AlSb (zinc blende): reaching a target electron affinity by varying the thickness of a film with (110) faces

This entry searches for the thickness of a film with (110) faces at which AlSb (zinc blende) has an electron affinity of 4.212 eV, within 0.020 eV. All runs use PBE in VASP. Runs are available only at 6.6, 11, 15.4 and 19.8 Å.

At 6.6 Å, the first run gives 4.865 eV. The first run sat at an extreme setting and came out too high. That leaves settings on one side only. 15.4 Å is next. It gives 4.219 eV. That is close enough to 4.212 eV. Search done after two runs.